Sought: a crystal, out of 12 crystals of space group Cmm2 that contain nitrogen, whose formation energy is within 0.070 eV/atom of −1.025 eV/atom. Method: PBEsol. Program: VASP. One candidate per run.

Each candidate is listed with its mean atomic mass, which is already known.

| candidate | mean atomic mass (u) |
|---|---|
| Sc5In3N8 | 43 |
| AlGa3P2N2 | 41 |
| Sc3In5N8 | 51 |
| Sc5Al3N8 | 26 |
| YScSi3N4O3 | 27 |
| Ca2MgCdI2N2 | 62 |
| AlGa3Sb2N2 | 63 |
| Al2In2Sb3N | 83 |
| AlGa3As2N2 | 52 |
| Ca2MgZnI2N2 | 56 |
| Ti2Cr2CN3 | 32 |
| Ca2MgHgI2N2 | 73 |

In earlier results for crystals of space group Cmm2 that contain nitrogen, mean atomic mass and formation energy mostly rise together, with a higher mean atomic mass corresponding to a higher formation energy. Candidates are chosen accordingly.

The search begins with Ca2MgHgI2N2, for which the calculated formation energy is −0.731 eV/atom. This is too high, so a crystal with a lower mean atomic mass is next: AlGa3Sb2N2, with a mean atomic mass of 63 u. It gives −0.062 eV/atom. For AlGa3Sb2N2 the value departs from the target despite its mean atomic mass. Factors other than mean atomic mass play a role, and the search goes on. Since the result exceeds the target, the search turns to Ti2Cr2CN3, whose mean atomic mass is lower, at 32 u. Its result is −1.054 eV/atom. This meets the target within the tolerance, and the search among the crystals ends here.